Search over biaxial strain in the (0001) plane for a target minimum optical phonon frequency in VB2 (P6/mmm)

For VB2 (P6/mmm), the biaxial strain in the (0001) plane is adjusted until the minimum optical phonon frequency comes to 445.14 cm⁻¹, within 2.00 cm⁻¹. The minimum optical phonon frequency is calculated with BLYP in SIESTA. Runs are available only at -3, -2, -1 and 0 %.

At 0 %, the first run gives 412.45 cm⁻¹. The starting setting was the most extreme one available. Its value fell short of the target. Settings on the far side do not exist, so the search moved the other way. With -1 %, the value is 422.93 cm⁻¹. A straight line through the last two runs reaches the target at about -3.1 %. The nearest available setting is -3 %. It gives 445.35 cm⁻¹. The target of 445.14 cm⁻¹ is reached within the tolerance. The search ends here after three runs.